Identifying one of the crystals of three elements with a specified band gap

Of 9 crystals of three elements, the one whose band gap equals 0.97 eV to within 0.20 eV is to be identified. Calculations are done singly, with PBE using the unnamed plane-wave code.

For each candidate, the formation energy is available from earlier work and is summarised here.

| candidate | formation energy (eV/atom) |
|---|---|
| Ti2SiC (Pmmn) | -0.59 |
| Li6MgO4 (P6_3mc) | -1.86 |
| BeSO4 (F-43m) | -1.75 |
| Pr3GaC (Pm-3m) | -0.36 |
| ZnCdSb4 (F222) | 0.01 |
| TiSi3C4 (P3m1) | -0.18 |
| Ga3InN4 (P-43m) | -0.25 |
| HfGeO4 (I4_1md) | -2.43 |
| Al2CoRh (P4/mmm) | -0.83 |

Previous results for crystals of three elements point to an opposing tendency, namely that a higher formation energy mostly accompanies a smaller band gap. This informs the choice.

For ZnCdSb4, the first candidate, the calculation gave 0.00 eV.

As the value is too low, the search moved to a lower formation energy, choosing Ga3InN4 (-0.25 eV/atom). The calculation gave 0.84 eV.

This identifies the crystal in question, and no further candidates were examined.